At what pressure does InSe (R3m) have a mean nearest-neighbour distance of 2.6450 Å, within 0.0020 Å? Calculations with PBE+D3(BJ) in VASP answer this. Runs exist for 0, 1.5, 3 and 4.5 GPa only.

The search begins at 0 GPa, with a result of 2.6620 Å.

So far the result is too high, and pressure usually brings the atoms closer together. The search therefore moves to 1.5 GPa, which gives 2.6439 Å.

The search is complete after two runs, since the result lies within the tolerance.